Among 11 crystals of two elements, I look for one whose maximum zone-centre phonon frequency without LO shift is 346.6 cm⁻¹ within 20.0 cm⁻¹. Each candidate gets its own PBEsol calculation in the unnamed plane-wave code.

Earlier calculations provide the mean nearest-neighbour distance for all candidates, as follows.

| candidate | mean nearest-neighbour distance (Å) |
|---|---|
| Si7Sn3 (R3m) | 2.414 |
| TiP2 (P6/mmm) | 2.495 |
| V2O5 (Pmmn) | 1.688 |
| Ge7C (P3m1) | 2.275 |
| In2Ag (antifluorite) | 2.843 |
| ZnO (P4_2/mnm) | 1.937 |
| V2Ni (antifluorite) | 2.387 |
| Ga3Fe (P4_2/mnm) | 2.349 |
| Ti2Pd (I4/mmm) | 2.710 |
| Th5Sn3 (P6_3/mcm) | 3.185 |
| SnSe (rock salt) | 2.973 |

In earlier results for crystals of two elements, the maximum zone-centre phonon frequency without LO shift mostly went down when the mean nearest-neighbour distance went up. This guides the search.

My first run is for Ti2Pd, and the result is 315.2 cm⁻¹.

That is too low, so I take a crystal with a smaller mean nearest-neighbour distance next: TiP2, whose mean nearest-neighbour distance is 2.495 Å. It gives 248.0 cm⁻¹.

With TiP2 the result went the wrong way, which shows that the mean nearest-neighbour distance is not the only factor. I carry on. As the result lies below the target, the next choice is Ga3Fe, with a smaller mean nearest-neighbour distance of 2.349 Å. It gives 345.6 cm⁻¹.

The result lies within the tolerance, so this crystal is the one sought.